Results of the mean nearest-neighbour distance search over crystals that contain manganese

The question was which of 15 crystals that contain manganese has a mean nearest-neighbour distance of 2.6766 Å, within 0.0300 Å. I calculated the mean nearest-neighbour distance one candidate at a time with r2SCAN in VASP. The table gives the mean atomic mass, known beforehand, for each candidate.

\begin{tabular}{lr}
\hline
candidate & mean atomic mass (u) \\
\hline
ZrVMnOs (F-43m) & 96.8 \\
MnCu4HgGe2Te8 (Amm2) & 104.7 \\
MnZnS2 (P3m1) & 46.1 \\
CsMnBi (P4/nmm) & 132.3 \\
MnFe2O4 (spinel) & 32.9 \\
MnAlCo2 (P4/mmm) & 49.9 \\
Mn6PtIr (P-6m2) & 89.6 \\
MnSe (zinc blende) & 67.0 \\
MgMnTeSe (Pmm2) & 71.5 \\
MnWB4 (P2\_1/m) & 47.0 \\
MnCdTe2 (R3m) & 105.6 \\
Mn2PbTe2Se (Imm2) & 108.5 \\
MnNi6Sn (Fm-3m) & 65.7 \\
MnInNi2 (Heusler) & 71.8 \\
MnNi2Hg (Heusler) & 93.2 \\
\hline
\end{tabular}

Among crystals that contain manganese, a higher mean atomic mass has mostly gone with a larger mean nearest-neighbour distance in earlier results. That steered which candidate I picked next.

Starting with MnInNi2, I got a mean nearest-neighbour distance of 2.6126 Å. To bring the value up, I chose Mn6PtIr, with a higher mean atomic mass of 89.6 u, and it gave 2.4040 Å. The result for Mn6PtIr moved away from the target, against the rule of thumb, so the mean atomic mass is clearly not all that counts. With the result too low, Mn2PbTe2Se came next because of its higher mean atomic mass (108.5 u). It gave 2.7272 Å. Going by a straight line through the last two results, a mean atomic mass of about 105.5 u should hit the target. That made MnCdTe2, with 105.6 u, the next choice, and it gave 2.7702 Å. Contrary to the rule of thumb, MnCdTe2 ended up further from the target, so other things besides the mean atomic mass matter too. Since the result was too high, I moved to a crystal with a lower mean atomic mass, ZrVMnOs (96.8 u), and got 2.6762 Å. Since this is within the tolerance, this crystal is the answer, found after five runs.